## A target net spin moment per atom among crystals of space group P4/mmm

Which of these 10 crystals of space group P4/mmm reaches a net spin moment per atom of 0.44 μB, within 0.08 μB? We find out by running WC in SIESTA on one candidate after another. For the structures, we relied on a prior relaxation with PBEsol.

For reference, these are the densities of states near the Fermi level of the candidates from earlier calculations.

| candidate | DOS within 0.2 eV of the Fermi level (states/eV per atom) |
|---|---|
| Co2RhW | 0.8 |
| CoNi | 1.1 |
| Fe3Co2Ni | 1.0 |
| Sr2MnCoO6 | 0.6 |
| Fe3Co2Pd | 0.6 |
| La2NiSnO6 | 0.1 |
| SrZrFe2O6 | 0.5 |
| Fe2CoNi | 1.2 |
| Fe3Co2Pt | 0.7 |
| La2NiSiO6 | 0.2 |

For crystals of space group P4/mmm, earlier results suggest a simple rule: a higher density of states near the Fermi level mostly means a larger net spin moment per atom. We follow it here.

Starting with Fe3Co2Ni, we get 2.07 μB. Since the result is above the target, we pick La2NiSiO6, with a lower density of states near the Fermi level of 0.2 states/eV per atom. Result: 0.06 μB. Going by a straight line through the last two points, a density of states near the Fermi level of about 0.4 states/eV per atom should hit the target. The nearest candidate left is SrZrFe2O6 (0.5 states/eV per atom), giving 0.46 μB. This crystal meets the target, and we stop after three runs.